## Searching films that contain aluminium for a chosen ionisation energy

Here the target is an ionisation energy of 5.323 eV, within 0.100 eV. There are 11 films that contain aluminium to choose from. We work through them one at a time with PBEsol in GPAW 26.7.0. Each candidate's mean nearest-neighbour distance is already known from earlier work. Here they are.

| candidate | crystal structure | film | mean nearest-neighbour distance (Å) |
|---|---|---|---|
| AlGaBi2(11-20) | P3m1 | 8.9 Å | 2.721 |
| Al3As2P(11-20) | P3m1 | 9.9 Å | 2.395 |
| Al6SbAs2P3(100) | C2 | 12.0 Å | 2.399 |
| Al2InAsP2(11-20) | P3m1 | 4.0 Å | 2.359 |
| AlInSbP(11-20) | P3m1 | 4.2 Å | 2.433 |
| AlGaS3(010) | C2/m | 3.6 Å | 2.233 |
| AlNO4(001) | P2_1 | 7.9 Å | 1.392 |
| TaAlO4(010) | C2/c | 10.0 Å | 1.846 |
| AlAs(110) | zinc blende | 12.0 Å | 2.445 |
| GaAlAs2(11-20) | R3m | 12.1 Å | 2.448 |
| Al2GaBi3(010) | Imm2 | 20.2 Å | 2.740 |

Among films that contain aluminium, a larger mean nearest-neighbour distance mostly goes with a lower ionisation energy. We use this to choose the next candidate.

The first candidate is Al3As2P(11-20). Its ionisation energy comes out at 5.455 eV.

The result is above the target. We move to AlAs(110), with a larger mean nearest-neighbour distance of 2.445 Å. Its result is 5.360 eV.

This crystal meets the target of 5.323 eV. The search is complete.